Calculations with r2SCAN in VASP determine at which share of Si replaced by Ge the formation energy of Pt2Si (P-62m) comes to -0.5617 eV/atom within 0.0100 eV/atom. The available settings are limited to 0, 33.3, 66.7 and 100 %.

A first run at 100 % gives a value of -0.3639 eV/atom.

Because the first run already sits at the end of the available range and its result is too high, the search continues on the one remaining side with 33.3 %, which yields -0.5601 eV/atom. The search ends at 33.3 %, which gives -0.5601 eV/atom and thus meets the target.